Among 13 crystals that contain strontium, one with a mean nearest-neighbour distance of 1.64 Å, within 0.03 Å, was sought. Candidates were calculated one after another with PBEsol, using VASP.

The mean atomic mass was already known for each candidate and is listed below.

```
candidate             mean atomic mass (u)
Sr4BiSb (I4mm)                      113.54
Sr2TaInO6 (P4/mmm)                   56.70
SrZn2Cu3 (P6/mmm)                    68.17
SrRuO3 (Imma)                        47.34
BaSrZrPbO6 (F-43m)                   61.94
Sr2Au2BiP (Amm2)                    134.86
SrPd3Pt2 (Cmmm)                     132.84
SrHfNi2Sb2 (R3m)                    104.50
Sr2HfTaO6 (P4/mmm)                   63.07
SrMgC4 (Cmmm)                        26.66
SrCaF4 (Fd-3m)                       33.95
Sr2MgSn2O7 (P-42_1m)                 45.75
SrAgO2 (P4/mmm)                      56.87
```

Earlier results for crystals that contain strontium showed that those with a higher mean atomic mass mostly had a larger mean nearest-neighbour distance, and this guided the choice of candidates. The search began with BaSrZrPbO6, which gave 2.25 Å. Since the value exceeded the target, the next candidate was SrMgC4, with a lower mean atomic mass of 26.66 u. Its result was 1.65 Å. With this result the crystal sought was found, and no further candidates were calculated.